The lattice parameter a of Au (fcc) is to be brought to 4.17 Å, within 0.03 Å, by varying the share of Au replaced by Co. Each run is a PBE calculation in the unnamed plane-wave code. The accessible settings are limited to 0, 25, 50, 75 and 100 %.

At 75 % the first run gives 3.71 Å.

This is too low, and one run does not show which way to go. A second run at 100 % gives 3.52 Å.

Drawing a straight line through the last two results puts the target near 14 %. The run at 25 %, the nearest setting, gives 4.05 Å.

A straight line through the last two runs reaches the target at about 8 %. The nearest available setting is 0 %, which gives 4.16 Å.

The target 4.17 Å is met within the tolerance, and the search ends.